This example asks at which share of Cr replaced by W the heat capacity at 300 K of Cr (bcc) equals 23.6 J/(K·mol of atoms), to within 0.1 J/(K·mol of atoms). We answer it by calculations in UPET with PET-OMAD-S. Calculations are available only at the following settings: 0, 25, 50, 75 and 100 %.

We start at 0 % and obtain 22.5 J/(K·mol of atoms).

Since the first run already sat at one end of the range of settings and its value was too low, the remaining candidates all lie on one side of it. Of these, 25 % comes next, and it gives 22.8 J/(K·mol of atoms).

If we draw a straight line through the last two results, it meets the target near 92 %. We run at 100 %, the closest setting available, and obtain 24.0 J/(K·mol of atoms).

A linear estimate from the last two runs puts the target at about 75 %. The nearest setting we can use is 75 %, and it gives 23.7 J/(K·mol of atoms).

With 23.7 J/(K·mol of atoms) at 75 %, the target of 23.6 J/(K·mol of atoms) is reached, after four runs in all.

All the runs discussed so far appear in the table below, listed in the order they were done.

```
share replaced (%)  isobaric heat capacity at 300 K (J/(K·mol of atoms))
0                                                                   22.5
25                                                                  22.8
100                                                                 24.0
75                                                                  23.7
```